The goal was to identify which of 12 crystals that contain nickel has a linear thermal expansion coefficient at 300 K of 14.2 ×10⁻⁶/K to within 0.3 ×10⁻⁶/K. For this purpose, the linear thermal expansion coefficient at 300 K was calculated with PET-OMAD-S in UPET, one candidate after another. Earlier calculations provide the Debye temperature for each candidate, and these values are collected in the following table.

\begin{tabular}{lr}
\hline
candidate & elastic Debye temperature (K) \\
\hline
Ni3Ge (Cu3Au type) & 471.1 \\
ZrHf3Ni4Sn4 (P-43m) & 331.8 \\
NiB (Cmcm) & 653.4 \\
TiNiRuSi2 (I-4m2) & 432.9 \\
Ni3S2 (R32) & 441.0 \\
ZrNi2Sn (Heusler) & 311.5 \\
NiCuSb2 (P-3m1) & 277.9 \\
LuYNi2Sb2 (P-4m2) & 309.2 \\
NiSi2 (fluorite) & 453.3 \\
NiB (Pnma) & 651.2 \\
NiS (R3m) & 466.6 \\
NiCu3 (P-6m2) & 384.7 \\
\hline
\end{tabular}

Earlier results for crystals that contain nickel show that those with a higher Debye temperature mostly have a smaller linear thermal expansion coefficient at 300 K, and this trend guided the choice among the candidates. We began with Ni3Ge, for which the calculation yields 12.0 ×10⁻⁶/K. This is below the target, so we turned to a crystal with a lower Debye temperature, namely NiCu3 (384.7 K), which gives 14.0 ×10⁻⁶/K. Its value matches the target of 14.2 ×10⁻⁶/K within the tolerance, so this is the crystal that was sought.